Our goal is a crystal with a minimum direct gap of 0.30 eV, within 0.07 eV, chosen from 12 crystals of space group P-43m. The calculations use r2SCAN in the unnamed code, and we run them for one candidate at a time. For each candidate, the volume per atom is already known from earlier calculations. The table that follows lists them.

| candidate | volume per atom (Å³) |
|---|---|
| Y4Sb2Te3 | 41.13 |
| NbAu3Se4 | 27.85 |
| Zr4PdPt3Ge4 | 19.49 |
| NaSrIn3P4 | 27.69 |
| ScIn3N4 | 15.30 |
| Zn4SeS3 | 20.32 |
| Ga3AlAs4 | 22.79 |
| Y4As2Te3 | 38.14 |
| Si7Ge | 20.44 |
| Ga3InAs4 | 24.13 |
| AlGa3P4 | 20.34 |
| Si3SnC4 | 11.59 |

Let us use what is already known about crystals of space group P-43m. For these crystals, earlier results show that a larger volume per atom mostly comes with a smaller minimum direct gap, and this helps us decide which candidate to try.

First we take Si7Ge, for which the minimum direct gap is 0.59 eV. Since the value exceeds the target, the next candidate should have a larger volume per atom. The calculation for Ga3InAs4, whose volume per atom is 24.13 Å³, gives 0.56 eV. To bring the value down, a crystal with a larger volume per atom is needed. NaSrIn3P4, with a volume per atom of 27.69 Å³, gives 0.64 eV. This is further from the target than before, which the rule of thumb did not predict for NaSrIn3P4. Clearly, other things besides the volume per atom play a part. We keep searching. Since the value exceeds the target, the next candidate should have a larger volume per atom. The calculation for NbAu3Se4, whose volume per atom is 27.85 Å³, gives 1.20 eV. Against our expectation, NbAu3Se4 lands further from the target. This reminds us that the volume per atom is not the whole story. We carry on with the search. Since the value exceeds the target, the next candidate should have a larger volume per atom. The calculation for Y4As2Te3, whose volume per atom is 38.14 Å³, gives 0.30 eV. That is within the tolerance, which means we have found the crystal we wanted.